Problem: which of 16 crystals of four elements has a minimum direct gap of 2.25 eV, within 0.10 eV? I calculate the minimum direct gap with PBE+U in GPAW, one candidate at a time. I took the crystal structures from earlier relaxations with PBE.

Known in advance is the mean atomic mass of each candidate, as follows.

| candidate | mean atomic mass (u) |
|---|---|
| ScAlCu2O4 (P-3m1) | 32.88 |
| NbAlSn2O6 (P4/mmm) | 45.33 |
| K3Cr2AgO8 (P-3m1) | 32.65 |
| Rb3K3Ag2O2 (P-4m2) | 62.14 |
| Cs2BiPO4 (C2) | 71.22 |
| Na2TaNbO6 (R3) | 41.58 |
| AlGaCu2O4 (P-3m1) | 35.97 |
| K2TaNbO6 (R3m) | 44.80 |
| Cs2BiSbO4 (C2) | 82.57 |
| Li2TaNbO6 (R3) | 38.37 |
| ScAlCu2O4 (P2/m) | 32.88 |
| Rb3K3Cu2O2 (P-4m2) | 53.28 |
| TaNbAg2O6 (R3) | 58.56 |
| Cs2BiAsO4 (C2) | 76.71 |
| KSbP2O8 (R-3) | 29.23 |
| Li3SbAs2O6 (C2/m) | 32.37 |

Among crystals of four elements, a higher mean atomic mass has mostly gone with a smaller minimum direct gap in earlier results, and this guides my choice.

I begin with Cs2BiAsO4 and get a minimum direct gap of 2.39 eV. Too high. I move to a higher mean atomic mass and choose Cs2BiSbO4 (82.57 u), which gives 2.31 eV. This crystal is the answer, and I need no further candidates.